Screening crystals of space group Amm2 for a given mean nearest-neighbour distance

The aim here is to find, among 17 crystals of space group Amm2, one with a mean nearest-neighbour distance of 2.67 Å to within 0.03 Å. Each candidate is calculated in turn using PBEsol in VASP. We already know the mean atomic mass of each candidate, collected in the table below.

| candidate | mean atomic mass (u) |
|---|---|
| ScBN2 | 20.95 |
| KAuCl2 | 76.74 |
| V2Si3Ge | 43.13 |
| SrTi3Pb2O9 | 52.64 |
| Zr2Ru3MoSi3 | 73.98 |
| NbAlSn2O6 | 45.33 |
| ZrSn2Pb3O9 | 72.95 |
| ZrHfCo4SiGe3 | 75.14 |
| Ba3LaTaAl3O12 | 50.24 |
| Nb2CN | 52.96 |
| Ba3HfPb2O9 | 76.59 |
| Nb2Mo2Si5Ge3 | 61.34 |
| PtIrRuMo3 | 129.37 |
| K2PdBrCl3 | 52.98 |
| Al2GaInP4 | 45.30 |
| Ni2CuSn | 74.91 |
| MoSnO5 | 42.09 |

Looking at earlier results for crystals of space group Amm2, a higher mean atomic mass usually comes with a larger mean nearest-neighbour distance. The search makes use of this.

Starting with Ni2CuSn, the calculation gives 2.54 Å. With the result below the target, we try KAuCl2, whose mean atomic mass of 76.74 u is higher. Its result is 2.68 Å. So this crystal is the one sought, found in two runs.